## Finding a crystal of the desired minimum optical phonon frequency among crystals of space group P-6

Among 13 crystals of space group P-6, one was sought whose minimum optical phonon frequency came to 16.7 cm⁻¹, to within 3.0 cm⁻¹. The candidates were calculated one by one with SevenNet-l3i5, using SevenNet. For each candidate, the bulk modulus was available from previous calculations, as the table shows.

```
candidate,bulk modulus (GPa)
Na3Sc3Ga2N6,80.0
ZrMoN2,260.6
Ta3Al3N8,129.6
Ba2CuSe3,26.5
Mn3Ni3BiP2,104.9
Ta3Co3SiGe2,186.8
HfCrN2,207.4
Hf3Co3SiGe2,165.5
Ni3Pd3Si2Ge,177.7
ZrTiO2,200.1
Mn3Ni3GeP2,168.7
Zr3Co3Si2Ge,165.4
Ta2NbN3,266.1
```

Among crystals of space group P-6, a higher bulk modulus had mostly gone with a higher minimum optical phonon frequency in earlier results. The choice of candidates followed this trend. A first calculation, for Hf3Co3SiGe2, gave a minimum optical phonon frequency of 73.6 cm⁻¹. The result exceeded the target, and a candidate with a lower bulk modulus was chosen, Ba2CuSe3 at 26.5 GPa. This gave 18.1 cm⁻¹. This crystal was therefore the one sought, and the search ended after two runs.